## Setting the electron affinity of GaS (single layer) by strain along the line at right angles to a shortest lattice vector under uniaxial stress

At what strain along the line at right angles to a shortest lattice vector under uniaxial stress does the electron affinity of GaS (single layer) reach 4.42 eV, within 0.02 eV? Calculations with PBE in GPAW answer this. Runs are possible only at 0, +1.5, +3 and +6 %.

Start at 0 %. This gives 3.93 eV.

The result is too low, and the first run sat at the edge of the range. So only one direction is left. Running +1.5 % gives 4.04 eV.

Assuming a straight line through the last two runs, the target falls at about +6.7 %. The nearest setting, +6 %, gives 4.43 eV.

This is within the tolerance. The search ends.